This page records a search among 9 crystals that contain tin for a longitudinal speed of sound of 2.9 km/s, within 0.1 km/s. Each candidate is calculated in turn with PET-OMat-S in UPET. The mean nearest-neighbour distance of each candidate, known from earlier calculations, is listed in the table below.

| candidate | structure | mean nearest-neighbour distance (Å) |
|---|---|---|
| Si5SnC6 | Cm | 1.9062 |
| InAgSn | P3m1 | 2.9835 |
| Sn2PN | R-3m | 2.5704 |
| Si3Sn5 | P-43m | 2.6757 |
| Na2WSnO6 | R-3 | 2.0434 |
| ZrFe3Mo3Sn6 | Cmm2 | 2.7757 |
| SnPb3Te2S2 | P4/mmm | 3.1219 |
| MgSnN2 | P-4m2 | 2.1027 |
| ZnSnAsP | Cc | 2.4621 |

Among crystals that contain tin, a larger mean nearest-neighbour distance has mostly been found together with a lower longitudinal speed of sound in earlier results. The choice of the next candidate was guided by this.

For Si3Sn5, the first candidate, a longitudinal speed of sound of 4.3 km/s is calculated. Since the value is too high, a larger mean nearest-neighbour distance is looked for. InAgSn (2.9835 Å) is chosen and gives 2.8 km/s. The search is complete at this point. The crystal sought is this one, found after two runs.